Screening sheets that contain sulfur by electron affinity

Using r2SCAN in VASP, I calculate the electron affinity of 13 sheets that contain sulfur one at a time until one gives 3.845 eV within 0.080 eV. I used structures that had been relaxed beforehand with rev-vdW-DF2.

From earlier calculations, I already have the band gap for every candidate:

| candidate | form | band gap (eV) |
|---|---|---|
| GeSnS3 | 2 layers | 1.773 |
| CrPS4 | 2 layers | 1.201 |
| CrSBr | 2 layers | 0.906 |
| ZrSeS | 4 layers | 0.868 |
| Ge2SeS | 3 layers | 1.304 |
| Pb3SO6 | 2 layers | 3.217 |
| CdSnP2S6 | 3 layers | 1.853 |
| WS2 | 3 layers | 1.363 |
| MoS2 | 3 layers | 1.234 |
| Sn2SeS | single layer | 1.455 |
| Sc2Ge2S5 | single layer | 1.207 |
| GeS | 4 layers | 1.488 |
| MnPtS4 | 2 layers | 0.437 |

I chose candidates with this in mind: among sheets that contain sulfur, earlier results show that the electron affinity is mostly smaller where the band gap is larger.

Sc2Ge2S5 comes first, and its electron affinity is 4.972 eV.

Too high, so next comes CdSnP2S6 with a larger band gap of 1.853 eV, giving 3.894 eV.

This is the crystal I was looking for.